Matching a wanted effective hole mass within crystals that contain yttrium

Question: which of 12 crystals that contain yttrium has an effective hole mass of 0.885 mₑ, within 0.080 mₑ? The effective hole mass is calculated one candidate at a time with AM05 in VASP 6.6.1. Before the calculations, each structure was relaxed using PBE. From earlier calculations, the minimum direct gap of each candidate is known:

```
candidate          minimum direct gap (eV)
LuYAl2O6 (P-3m1)                       3.8
LaY2ScO6 (R3)                          4.4
YScInN3 (I4mm)                         0.6
YGa4N5 (Immm)                          0.5
YAl4N5 (Immm)                          1.8
Y3In2N5 (R-3m)                         1.7
Y2Cl3 (C2/m)                           0.8
YSc6InN8 (C2/m)                        0.3
La2YAl3O9 (Cmmm)                       3.4
Cs2YAgF6 (Fm-3m)                       3.6
LiYTeSe (P3m1)                         1.8
LuYAl2O6 (P4/mmm)                      3.5
```

Earlier results for crystals that contain yttrium show that those with a larger minimum direct gap mostly have a larger effective hole mass. This guides the choice of the next candidate.

1. The first candidate is Y3In2N5. Its effective hole mass comes out as 0.593 mₑ.
2. Too low. YAl4N5, whose minimum direct gap is 1.8 eV, is larger in minimum direct gap and gives 0.443 mₑ.
3. YAl4N5 does not follow the trend in minimum direct gap and moves away from the target. Proceeding with the remaining candidates. To bring the value up, La2YAl3O9 is chosen for its larger minimum direct gap (3.4 eV). Result: 0.856 mₑ.

This crystal matches the target within the tolerance, which ends the search after three runs.